### Tuning the strain normal to the plane of CaCdMo2O8 (I-4) by biaxial strain in the (100) plane

We seek the biaxial strain in the (100) plane for which the strain normal to the plane of CaCdMo2O8 (I-4) equals −0.938 % within 0.100 %. The calculations are done with PBEsol using GPAW 26.7.0. Calculations could be carried out at -1, -0.5, +0.5 and +1 % and at no other settings.

The first run, at −0.5 %, gives 0.509 %. The result so far is too high. It is known that a crystal that is stretched in a plane usually gets thinner across it. The next run therefore uses +0.5 %. It gives −0.477 %.

A linear estimate from the last two points puts the target near +0.97 %. We run at +1 %, the closest setting available. The result is −0.949 %. The result falls within the tolerance. In total, the search took three runs.

The following table repeats each run from the text above in sequence.

| strain (%) | normal strain (%) |
|---|---|
| −0.5 | 0.509 |
| 0.5 | −0.477 |
| 1 | −0.949 |